Dependence of the lattice parameter a of InAgPCl (P-6m2) on pressure

The aim is to find the pressure at which the lattice parameter a of InAgPCl (P-6m2) reaches 4.59 Å, within 0.01 Å. Calculations with PBE in CP2K are used to answer this. Runs can be carried out at 0, 2, 4 and 6 GPa, and at no other settings.

At 0 GPa, the initial calculation yields 4.69 Å. It is known that pressure usually shortens the lattice parameters. With the current value too high, the search therefore continues at 4 GPa, where the result is 4.55 Å. Drawing a straight line through the two most recent results puts the target near 2.9 GPa. The closest setting that can be used, 2 GPa, yields 4.61 Å. The target 4.59 Å falls between the results for 2 GPa and 4 GPa, which are adjacent settings. Both miss the tolerance. Closest: 2 GPa, at 4.61 Å. A straight line between the two results crosses the target near 2.7 GPa.